Which of 11 crystals that contain aluminium has an electronic permittivity of 5.47, within 0.06? Candidates are calculated one by one with r2SCAN in the unnamed plane-wave code. Structures come from an earlier relaxation with PBE.

Earlier calculations give the minimum direct gap of each candidate:

| candidate | minimum direct gap (eV) |
|---|---|
| ScAlIn2N4 (Cm) | 1.48 |
| ScAlN2 (P3m1) | 3.27 |
| AlBN2 (P3m1) | 5.01 |
| Al2Ga3InN6 (P-4m2) | 1.75 |
| YAlN2 (C2/m) | 2.40 |
| KAlF4 (I-4m2) | 7.24 |
| InAlN2 (Cm) | 1.50 |
| Sc3AlGa2N6 (Cm) | 2.86 |
| AlGa5N6 (P3m1) | 2.39 |
| ZnAl6SiN8 (Pm) | 4.35 |
| GaAlN2 (P3m1) | 2.88 |

For crystals that contain aluminium, a larger minimum direct gap has mostly come with a lower electronic permittivity in earlier results, and the choice uses this. Starting with AlGa5N6 gives 5.32. Too low. A crystal with a smaller minimum direct gap comes next: InAlN2, at 1.50 eV. It gives 5.63. The last two points suggest, on a straight line, a minimum direct gap of about 1.96 eV. With 1.75 eV, Al2Ga3InN6 is the closest remaining choice, giving 5.53. The search ends with Al2Ga3InN6, at 5.53, after three runs.